Steering GaAlSb2 (R3m) towards a target volume per atom through the strain along [11-20] under uniaxial stress

The aim here is to find the strain along [11-20] under uniaxial stress at which GaAlSb2 (R3m) has a volume per atom of 29.3 Å³, give or take 0.1 Å³, using calculations with PET-OMat-S in UPET. Any answer has to come from a short list, since runs are available at -4.5, -3, -1.5 and 0 % and nowhere in between.

A first calculation at 0 % comes out at 30.1 Å³.

At this point the value is too high. It is well established that stretching a crystal usually gives it more volume, so -1.5 % is the sensible next step. It gives 29.9 Å³.

The direction was right but the step too short, so the next run goes further, to -3 %, and yields 29.6 Å³.

The linear estimate from the two latest runs is about -4.5 %. Running at -4.5 %, the nearest possible setting, gives 29.4 Å³.

That meets the target: at -4.5 %, the result is 29.4 Å³, close enough to 29.3 Å³, after four runs.

The full sequence of calculations, as described above, is set out in the table below.

```
strain (%)  volume per atom (Å³)
0                           30.1
-1.5                        29.9
-3                          29.6
-4.5                        29.4
```